## Finding a crystal with a given Young's modulus among crystals of space group P4/m

The candidates are 10 crystals of space group P4/m. The goal is a Young's modulus of 246 GPa, within 8 GPa. We calculate the Young's modulus of one candidate after another, with SevenNet-0 in SevenNet 0.13.0. Earlier calculations provide the mean nearest-neighbour distance. The table shows it for each candidate.

| candidate | mean nearest-neighbour distance (Å) |
|---|---|
| Sr2HfTiO6 | 2.134 |
| La4InSi4Sn | 2.823 |
| Sr2HfSnO6 | 2.194 |
| Rb4BrClF2 | 2.936 |
| Al5Co4Ni | 2.467 |
| HfSnPb2O6 | 2.206 |
| LaCeB4C4 | 1.787 |
| In5Ni4Cu | 2.709 |
| MnFeMo4B4 | 2.151 |
| La4InGe4Sn | 2.898 |

Among crystals of space group P4/m, earlier results link mean nearest-neighbour distance and Young's modulus. A larger mean nearest-neighbour distance mostly means a lower Young's modulus. We pick candidates on that basis. The first candidate is Sr2HfSnO6. Its Young's modulus comes out as 213 GPa. The value is too low. A smaller mean nearest-neighbour distance should help, so we try Sr2HfTiO6 (2.134 Å). It gives 242 GPa. The result meets 246 GPa. This is the crystal we sought, found after two runs.